We look for the biaxial strain in the (001) plane that brings the density of SiO2 (I-42d) to 2.17 g/cm³, allowing a tolerance of 0.01 g/cm³. The calculations use PBEsol in VASP. Calculations are available only at -1, 0, +1 and +2 %, so the answer has to be one of these settings.

At −1 %, the starting point, the result is 2.21 g/cm³. At present the result is too high. We know that stretching a crystal usually lowers its density, and this points towards +1 %. That setting gives 2.13 g/cm³. A straight line through the last two runs reaches the target at about 0.0 %. The nearest available setting is 0 %, which gives 2.17 g/cm³. This lies within the tolerance, so 2.17 g/cm³ counts as reached after three runs in total.